The goal here is to find, among 12 crystals of space group Pm, a crystal with an effective hole mass of 0.203 mₑ, within 0.050 mₑ. Each candidate is calculated separately with r2SCAN in GPAW. From earlier calculations, the candidates have the following values of minimum direct gap.

| candidate | minimum direct gap (eV) |
|---|---|
| MgHg3S4 | 0.692 |
| Mg2BeCd2HgS6 | 2.102 |
| MgZnCd2O4 | 0.931 |
| ZnCd3S4 | 1.713 |
| Si2Ge3SnN8 | 2.842 |
| ZnCd3Te4 | 1.221 |
| Si2GeSnO8 | 3.157 |
| Cd6TeSe3S2 | 0.801 |
| AlIn3N4 | 0.719 |
| Cd2Ag4GeSnS8 | 0.870 |
| Zn5HgTe6 | 1.239 |
| ZnCd3Se4 | 1.143 |

In earlier results for crystals of space group Pm, the minimum direct gap and the effective hole mass mostly rise together, so a larger minimum direct gap points to a larger effective hole mass. This guides the choice.

1. First, we calculate Si2Ge3SnN8. The result is 1.393 mₑ.
2. The value lies above the target. We therefore choose a crystal with a smaller minimum direct gap, namely MgHg3S4 (0.692 eV), which gives 0.250 mₑ.

With a result this close to 0.203 mₑ, this crystal is the answer, found after two runs.